### Adjusting the biaxial strain in the (0001) plane until Si5Ge3Sn2 (R3m) has the required mean nearest-neighbour distance

I looked for the biaxial strain in the (0001) plane at which the mean nearest-neighbour distance of Si5Ge3Sn2 (R3m) hits 2.444 Å (tolerance 0.001 Å), using PET-OMat-S in UPET. Runs are only available at -1.5, -0.75, 0, +0.75 and +1.5 %.

At 0 % the result is 2.452 Å. The value is too high, and since stretching a crystal usually moves its atoms apart, the next run uses −0.75 %. It gives 2.448 Å. A linear estimate from the last two runs points to about −1.50 %, so I ran the nearest setting, −1.5 %: 2.444 Å. Close enough to 2.444 Å, so that ends the search after three runs.